One candidate at a time, HSEsol runs in VASP look for a crystal among 13 crystals of space group Pm with a band gap of 5.01 eV, within 0.20 eV. The structures were relaxed beforehand with PBEsol, a different method.

Below, the mean atomic mass of each candidate, known in advance.

```
candidate,mean atomic mass (u)
La3Lu4YO12,69.9
ZrCu2PbS4,69.2
Cd4TeSe2S,95.9
ScAl2GaO6,26.5
Y3Sc6GaN10,37.3
ZrCu2PbTe4,117.0
ScAl4Ga2InO12,30.0
Al2Ga2Sb3N,71.6
HfTi3O8,37.5
ZrCu2PbSe4,92.7
Al4Ga4As5P3,53.4
Bi3Sb,187.2
Al3GaP2N2,30.1
```

The choice is guided by earlier results for crystals of space group Pm: a higher mean atomic mass has mostly come with a smaller band gap.

1. First candidate: ZrCu2PbSe4, with a band gap of 0.54 eV.
2. Since the result falls short of the target, the next candidate is chosen with a lower mean atomic mass. This is ScAl2GaO6, with a mean atomic mass of 26.5 u, and its calculation yields 5.14 eV.

The result meets the target of 5.01 eV, which ends the search with this crystal.